Identifying a crystal with a chosen density among crystals of two elements

The density is to be calculated, candidate by candidate, for 13 crystals of two elements until one matches 7.7 g/cm³ within 0.2 g/cm³. All runs use PBEsol in VASP.

Each candidate's mean atomic mass, known in advance, is given in the table.

```
candidate	mean atomic mass (u)
ZnO (P4_2/mnm)	40.69
KBr (rock salt)	59.50
PtC (CsCl type)	103.55
In3As (Cu3Au type)	104.85
TiMo (Cmmm)	71.91
NaF (P6_3/mmc)	20.99
PbTe (zinc blende)	167.40
RbBr (P4mm)	82.69
CuI (CsCl type)	95.22
TiB (NiAs type)	29.34
TiSe2 (CdI2 type)	68.60
Si3O (R-3c)	25.06
TiAl (CsCl type)	37.42
```

Earlier results for crystals of two elements show that a higher mean atomic mass mostly goes with a higher density, which guides the choice of candidates.

The search begins with ZnO. Its calculated density is 5.5 g/cm³. The value is too low. Next comes TiMo, with a higher mean atomic mass of 71.91 u, giving 7.8 g/cm³. After two runs, this crystal is identified as the one sought.